**Screening of crystals that contain oxygen for a target value of density**

For 12 crystals that contain oxygen, the task is to find one whose density equals 4.5 g/cm³ within 0.1 g/cm³, by calculating the density of single candidates in MACE with MACE-MPA-0. The candidates and their previously known mean atomic masses are as follows.

| candidate | structure | mean atomic mass (u) |
|---|---|---|
| Na3LiC2O6 | Cm | 16.33 |
| Sc2SnPbO6 | R32 | 51.18 |
| BaSrCaWO6 | I-4 | 54.49 |
| LaYO3 | P2_1/m | 55.16 |
| ZnAl2O4 | Pnma | 26.19 |
| MgGeO2 | Amm2 | 32.23 |
| Fe2S3O12 | R-3 | 23.52 |
| Ba4SrZr5O15 | Cmmm | 53.32 |
| KLaO2 | R-3m | 52.50 |
| Li12Bi4SO11 | Amm2 | 40.26 |
| Ba3GeO5 | I4/mcm | 62.73 |
| LaAl2GaO6 | R3 | 35.86 |

Earlier results for crystals that contain oxygen show that those with a higher mean atomic mass mostly have a higher density. This is used to guide the choice of candidates.

LaAl2GaO6 was calculated first and yielded 5.6 g/cm³.

As the last result is too high, ZnAl2O4, with a lower mean atomic mass (26.19 u), was calculated next and gave 4.5 g/cm³.

This crystal reproduces 4.5 g/cm³ within the tolerance and is therefore the one that was looked for.